## Tuning the lattice parameter a of Cu3Sn (P6_3/mmc) by share of Sn replaced by Al

The question is which share of Sn replaced by Al gives Cu3Sn (P6_3/mmc) a lattice parameter a of 5.5069 Å, allowing a deviation of 0.0200 Å. I answer it with GPAW, at the PBEsol level. The available settings are limited to 0, 25, 50, 75 and 100 %. No other settings can be run.

At 50 % the result is 5.3110 Å. This lies too low, but from one point I cannot tell which way the setting should move. A second run at 75 % gives 5.2397 Å. Since the last step led away from the target, the next run is at 0 %, on the other side. It gives 5.5107 Å. With this value inside the tolerance, the search is complete after three runs. The runs, interpolated, place the exact value 5.5069 Å near 1.0 %.

Below, in order of execution, are all the runs covered in this entry.

| share replaced (%) | a (Å) |
|---|---|
| 50 | 5.3110 |
| 75 | 5.2397 |
| 0 | 5.5107 |